This search looked for the pressure at which LaYGa2O6 (P4/mmm) had a volume per atom of 10.995 Å³, within 0.020 Å³. All runs used r2SCAN in the unnamed code. Runs could be carried out only at 0, 2, 4 and 6 GPa.

At 4 GPa, the first calculation gave 11.082 Å³.
The result was too high, and it is known that pressure lowers the volume per atom. The search therefore moved to 6 GPa, which gave 10.983 Å³.
With this result inside the tolerance, the search was complete after two runs.